Matching a target band gap within crystals that contain lithium

Which of 10 crystals that contain lithium has a band gap of 1.032 eV, within 0.040 eV? I calculate the band gap with PBEsol+D3(BJ) in Quantum ESPRESSO 7.5, one candidate at a time. The geometries come from a prior relaxation carried out with PBE.

The table below lists the mean atomic mass of each candidate, which is already known.

| candidate | structure | mean atomic mass (u) |
|---|---|---|
| NaLi2Ga3Se3S3 | P31m | 48.26 |
| LiGaC | P6_3/mmc | 29.56 |
| LiGaAg2 | Heusler | 73.10 |
| LiAgS | half-Heusler | 48.96 |
| LiCdAg2 | Heusler | 83.77 |
| LiAg2Sn | Heusler | 85.35 |
| LiAg2Ge | Heusler | 73.83 |
| NaLi2AgS2 | P-4m2 | 34.81 |
| LiAg2Pb | Heusler | 107.47 |
| LiGaSeS | P3m1 | 46.92 |

The choice follows what earlier results show for crystals that contain lithium, namely that the band gap tends to fall as the mean atomic mass rises. The first candidate is LiAg2Ge, with a band gap of 0.000 eV. The result is below the target. Next is LiGaC, with a lower mean atomic mass of 29.56 u, which gives 1.055 eV. With this crystal the search is complete after two runs.